## Which biaxial strain in the (110) plane brings the density of Sr2ZrTiO6 (I4/m) to a set value

Using PBEsol in VASP, we calculate the density of Sr2ZrTiO6 (I4/m) at several values of the biaxial strain in the (110) plane until it reaches 5.575 g/cm³, within 0.020 g/cm³. Here the available settings are -3, -1.5, 0, +1.5 and +3 %, and results exist for no others.

We begin at 0 % and obtain 5.340 g/cm³. The result up to now is too low. It is known that stretching a crystal usually lowers its density, so the setting should be changed in that sense, and we therefore try -3 %, obtaining 5.563 g/cm³. With this result inside the tolerance, the search is finished.